The biaxial strain in the (010) plane is to be found at which Zr4CuAg (C2/m) has a mean nearest-neighbour distance of 2.944 Å, within 0.001 Å. Calculations are done with MACE-MPA-0 in MACE. The available settings are limited to 0, +0.75, +1.5 and +2.25 %.

A first run at +2.25 % gives 2.952 Å. The value so far is too high. Since stretching a crystal usually moves its atoms apart, +0.75 % was run next. It gave 2.935 Å. A straight line through the last two runs reaches the target at about +1.54 %. The nearest available setting, +1.5 %, gives 2.943 Å. This is within the tolerance of the target, and the search ends.

The runs are collected in the following table, in the order in which they were carried out.

<table>
<tr><th>strain (%)</th><th>mean nearest-neighbour distance (Å)</th></tr>
<tr><td>2.25</td><td>2.952</td></tr>
<tr><td>0.75</td><td>2.935</td></tr>
<tr><td>1.5</td><td>2.943</td></tr>
</table>